The task is to find the pressure at which the lattice parameter c of Sr2ZrTiO6 (P4/mmm) reaches 3.977 Å, within 0.005 Å. Calculations with PBE in VASP 6.6.1 answer it. Only 0, 5, 10 and 15 GPa can be used. Other settings are not available for runs.

The search starts at 0 GPa. The result is 4.085 Å. The value so far is too high. It is known that pressure usually shortens the lattice parameters. The next setting is therefore 10 GPa. It gives 4.009 Å. The last two runs define a straight line. It meets the target near 14.2 GPa. The run is made at 15 GPa, the nearest setting, and gives 3.977 Å. The result meets the target of 3.977 Å within the tolerance. The search stops after three runs.